## The shortest interatomic distance of crystals of space group Cmc2_1 and the search for a target value

The task here is to find, among 8 crystals of space group Cmc2_1, a crystal whose shortest interatomic distance is 1.960 Å within 0.030 Å. Each candidate is calculated in turn with PBEsol in the unnamed plane-wave code.

The table below gives the mean atomic mass of each candidate, which is known beforehand.

```
candidate  mean atomic mass (u)
MoP2                      52.63
Zn2SbN3                   49.09
Mg2VN3                    23.60
VZn2N3                    37.29
WP2                       81.93
AlHO2                     15.00
Bi2SiO5                   65.75
B2O3                      13.92
```

For crystals of space group Cmc2_1, earlier results indicate that the shortest interatomic distance is mostly larger where the mean atomic mass is higher. The choice of candidates follows this trend.

1. The search opens with Mg2VN3, which gives 1.765 Å.
2. Too low. Following the rule of thumb, we move to a higher mean atomic mass and calculate VZn2N3 (37.29 u), which gives 1.768 Å.
3. We are below the target, so a crystal with a higher mean atomic mass comes next. For Zn2SbN3, with 49.09 u, the value is 1.971 Å.

Since the result falls within the tolerance, the search ends with this crystal.